Which pressure gives GePbO2 (Cm) a minimum direct gap of 1.28 eV, within 0.02 eV? To find out, we ran LDA calculations in GPAW 26.7.0 at several settings. Structural relaxation had been done separately, with rev-vdW-DF2, prior to the calculations reported here. Only the settings 0, 2, 4 and 8 GPa were available for the runs.

At 0 GPa, the starting point, the result is 1.55 eV. The starting setting was at one end of the range, and the value it produced is too high. This leaves only settings on one side to try. We therefore continue with 4 GPa, which yields 1.27 eV. The search is therefore complete after two runs. If the runs are interpolated, 1.28 eV itself corresponds to roughly 3.86 GPa.